### Finding a crystal with a target density among crystals that contain zirconium

The task is to find a density of 5.601 g/cm³, within 0.200 g/cm³, among 14 crystals that contain zirconium. Candidates are calculated one at a time using PET-OMAD-S in UPET.

For every candidate, the mean atomic mass is known beforehand and given below.

| candidate | mean atomic mass (u) |
|---|---|
| Zr2Hf3N5 (R-3m) | 79 |
| ZrHfRe2Si2 (Amm2) | 116 |
| ZrVW (Imma) | 109 |
| Zr2SnC (P6_3/mmc) | 78 |
| MgZr2IN3 (P4/mmm) | 54 |
| ZrSiSe (P4/nmm) | 66 |
| ZrHfGa (Ima2) | 113 |
| ZrHfTi2O8 (Cm) | 41 |
| Li3Zr2Ir3B (R3m) | 88 |
| ZrHfO4 (C2/m) | 56 |
| Zr2C (R-3m) | 65 |
| CaZrPN (R3m) | 44 |
| ZrTi2 (I4/mmm) | 62 |
| Zr3HfN4 (Pm-3m) | 64 |

In earlier results for crystals that contain zirconium, the mean atomic mass and the density mostly rose together, with a higher mean atomic mass matching a higher density. This informs which candidate comes next.

The calculation for Zr2SnC, the first candidate, yields a density of 7.399 g/cm³. The result exceeds the target. We move to a lower mean atomic mass and take ZrTi2 (62 u), which yields 5.597 g/cm³. The result is close enough to 5.601 g/cm³, and this crystal completes the search.